Calculations with PBE in VASP are used to determine the strain along the line at right angles to a shortest lattice vector under uniaxial stress at which the mean nearest-neighbour distance of WMoTeSe3 (single layer) equals 2.577 Å, within a tolerance of 0.001 Å. Each run must use one of the following settings: -0.75, 0, +0.75 and +1.5 %.

At +0.75 %, the calculation yields 2.580 Å.
Because the current value is too high and stretching a crystal usually moves its atoms apart, the setting is moved accordingly. The run at 0 % gives 2.577 Å.
Since this is within the tolerance, the search is complete.